Calculations with PBE+D3(BJ) in VASP 6.6.1 are used to track down the biaxial strain in the (100) plane at which the mean nearest-neighbour distance of TiSnSe2S2 (P2/m) comes to 2.500 Å, allowing a margin of 0.001 Å. Because runs can only be performed at -3, -2, -1 and 0 %, the question comes down to choosing among these settings.

The search begins at 0 %, where the result is 2.509 Å. So far the result is too high. Physics offers a guide here: stretching a crystal usually moves its atoms apart. Following that hint, the next run uses -1 % and yields 2.503 Å. Heading the right way but not yet far enough, the search pushes on to -2 %, where the result is 2.498 Å. Settings -2 % and -1 % sit next to each other in the available range, and the target of 2.500 Å falls between their results. Neither is close enough to count, however. The best that can be offered is -2 %, which gives 2.498 Å, together with a linear estimate of about -1.6 % for where the target would be reached.

Gathered in one place, the runs look like this, listed from first to last.

| strain (%) | mean nearest-neighbour distance (Å) |
|---|---|
| 0 | 2.509 |
| -1 | 2.503 |
| -2 | 2.498 |